The aim is a phonon-limited electron mobility at 300 K normal to the strained plane of 448.0 cm²/(V s) for BAs (zinc blende), within 4.0 cm²/(V s), by changing the biaxial strain in the (001) plane. Each setting was calculated with PBEsol, using Quantum ESPRESSO. The mobility also draws on other calculations: HSE06 bands from VASP, and GGA electron–phonon couplings from Quantum ESPRESSO. One thing to be aware of is that the setting cannot be varied freely. Runs are possible at 0, +0.75, +1.5 and +2.25 % and at no other values.

At 0 %, the starting point, the result is 1351.5 cm²/(V s). Starting at an extreme setting has a useful consequence here: the value was too high, so every remaining candidate lies on the same side. The next run used +1.5 % and returned 435.8 cm²/(V s).

With the target somewhere between 0 % and +1.5 %, the obvious next setting is +0.75 %. The result is 446.2 cm²/(V s). That is within the tolerance, so the search stops here.